Calculations with r2SCAN in VASP are used to find the biaxial strain in the (10-10) plane at which the density of AlH3 (R-3c) comes to 1.450 g/cm³, within 0.004 g/cm³. The choice of setting is confined to -1, 0, +1 and +2 %, as runs cannot be performed anywhere else.

A first run was made at 0 %, giving 1.502 g/cm³. The result so far is too high. Given that stretching a crystal usually lowers its density, the appropriate next setting is +2 %, and the value obtained with it is 1.447 g/cm³.

The tolerance is met, so the search is ended here. Interpolation between the runs places the exact value of 1.450 g/cm³ at about +1.89 %.